Goal for Ga3AlN4 (Cm): find the biaxial strain in the (001) plane that gives a minimum direct gap of 3.557 eV, to within 0.020 eV. Runs are done in GPAW at the HSE06@PBE level. Geometries come from an earlier relaxation with PBE. We can set up runs at -1, 0, +1 and +2 % and at no other setting.

At 0 % the result is 3.490 eV. Since the value is too low and the trend is unknown, a test run follows at +1 %: 3.323 eV.

The last step went the wrong way. On the other side, at -1 %, the value is 3.564 eV. Done after three runs. The setting -1 % gives 3.564 eV. An interpolated estimate for exactly 3.557 eV is about -0.91 %.

In the order they were carried out, the runs were as follows.

| strain (%) | minimum direct gap (eV) |
|---|---|
| 0 | 3.490 |
| 1 | 3.323 |
| -1 | 3.564 |